## Using the biaxial strain in its plane to reach a given mean nearest-neighbour distance for GeSb2Te3Se (single layer)

For GeSb2Te3Se (single layer), which biaxial strain in its plane gives a mean nearest-neighbour distance of 2.890 Å, to within 0.002 Å? Calculations with PBEsol, run in GPAW 26.7.0, will tell us. Calculations can only be run at the following settings: -2.4, -1.2, 0, +1.2 and +2.4 %.

The first run, at 0 %, gives 2.913 Å.

Our value is too high. It is known that stretching a crystal usually moves its atoms apart, so the search continues with -1.2 %. This gives 2.902 Å.

A linear estimate from the last two runs puts the target at about -2.5 %. The nearest setting we can use is -2.4 %, giving 2.891 Å.

That is within the tolerance, so the search finishes after three runs.